The question addressed is which pressure brings the mean nearest-neighbour distance of GeSn2C (Pmn2_1) to 2.3205 Å, within 0.0010 Å. Answers are obtained from PET-OMat-S calculations carried out in UPET 0.3.1. Calculations are available only at the following settings: 0, 1, 2 and 3 GPa.

Starting at 0 GPa, one obtains 2.3287 Å. The result up to this point is too high. Given that pressure usually brings the atoms closer together, the setting 2 GPa is examined next. It gives 2.3123 Å.

A straight line through the last two results reaches the target at about 1.0 GPa. The nearest available setting, 1 GPa, gives 2.3203 Å. At 1 GPa the value of 2.3203 Å meets the target, and the search concludes after three runs.